The aim of this search is to find which of 10 crystals of two elements has a Young's modulus of 23.93 GPa, within 5.00 GPa. The Young's modulus is calculated for one candidate at a time with SevenNet-l3i5 in SevenNet.

Earlier calculations give the following values of the volume per atom for the candidates.

```
candidate   structure  volume per atom (Å³)
SiC         rock salt                   8.3
SiO2           P3_121                  13.4
Si5Sn3          P-43m                  26.0
FeW3            Fm-3m                  15.3
Ge4Sn           I-4m2                  25.8
Zn3Mo      Cu3Au type                  14.7
Fe3Sb      Cu3Au type                  13.6
SrTl        CsCl type                  34.8
ScN          P6_3/mmc                  13.6
AlNi        CsCl type                  12.0
```

Among crystals of two elements, earlier results indicate that a larger volume per atom mostly goes with a lower Young's modulus. The selection of candidates is guided accordingly. The first candidate is FeW3, whose Young's modulus comes out as 175.14 GPa. The result lies above the target. Accordingly, Si5Sn3 was selected, whose volume per atom of 26.0 Å³ is larger. Its calculation yielded 70.15 GPa. Since the value exceeds the target, the next candidate was chosen with a larger volume per atom. This is SrTl, at 34.8 Å³, and the result was 22.92 GPa. This identifies the crystal sought, and no further candidates need to be examined.